# A search among crystals that contain hafnium for a prescribed maximum zone-centre phonon frequency without LO shift

The aim is to identify, from 13 crystals that contain hafnium, a crystal whose maximum zone-centre phonon frequency without LO shift equals 410.0 cm⁻¹ with a tolerance of 20.0 cm⁻¹. Candidates are calculated one after another with MACE-MPA-0 in MACE 0.3.16.

The mean nearest-neighbour distance of each candidate, known from earlier calculations, is listed below.

| candidate | mean nearest-neighbour distance (Å) |
|---|---|
| HfMnSi (P6_3/mmc) | 2.569 |
| HfSiGe2O8 (Pm) | 1.879 |
| CsLaHf2O6 (P4/mmm) | 2.243 |
| Hf3Nb2S10 (I4/mmm) | 2.662 |
| MgHfAl2O6 (I-42m) | 1.926 |
| HfTa2Si6 (C222) | 2.594 |
| La2HfSe2N2 (P-6m2) | 2.527 |
| Zr3Hf2C5 (R-3m) | 2.342 |
| Hf3Mo3CN5 (P3m1) | 2.211 |
| ZrHfTi2N4 (Pmm2) | 2.183 |
| HfSi2SnO8 (Immm) | 1.851 |
| Hf3TiSi4 (Cmmm) | 2.605 |
| HfNiGe2 (Pmn2_1) | 2.477 |

The choice of candidates is guided by the observation, from earlier results for crystals that contain hafnium, that a larger mean nearest-neighbour distance tends to coincide with a lower maximum zone-centre phonon frequency without LO shift. HfTa2Si6 is calculated first and gives 370.9 cm⁻¹. The result is below the target, so La2HfSe2N2, with a smaller mean nearest-neighbour distance of 2.527 Å, is calculated next and gives 401.7 cm⁻¹. The target is reproduced within the tolerance, and this crystal is accordingly selected.